The search looks among 13 crystals that contain aluminium for one with a minimum direct gap of 1.831 eV ± 0.200 eV. Candidates are calculated one by one with WC in FLEUR. All calculations used structures relaxed beforehand with r2SCAN. The mean atomic mass of each candidate, known beforehand, is listed here.

```
candidate          mean atomic mass (u)
YScAl2O6 (P-3m1)                   28.4
AlAgS2 (P3m1)                      49.7
AlIn3P4 (Cm)                       61.9
ZnAl2O4 (spinel)                   26.2
LaYAl2O6 (P4/mmm)                  37.8
Sc2AlN3 (I4/mmm)                   26.5
ScAlO3 (R-3c)                      24.0
ScAl2InN4 (P2/m)                   33.7
YSc3Al2N6 (Pmm2)                   30.1
AlTlTe2 (I4/mcm)                  121.6
AlN (rock salt)                    20.5
Sr2AlSbO6 (Fm-3m)                  42.0
Sc2AlIn2N5 (R3m)                   41.7
```

Among crystals that contain aluminium, a higher mean atomic mass has mostly gone with a smaller minimum direct gap in earlier results, and the search uses this as a guide.

1. First, YScAl2O6 is calculated. Its minimum direct gap is 4.187 eV.
2. That is too high, so a crystal with a higher mean atomic mass comes next: AlIn3P4, with a mean atomic mass of 61.9 u. It gives 0.971 eV.
3. Joining the last two results by a straight line gives a mean atomic mass of roughly 52.9 u. Among those left, AlAgS2 is nearest at 49.7 u. It yields 1.752 eV.

The calculation for AlAgS2 gives 1.752 eV, which meets the target. In total, three runs were needed.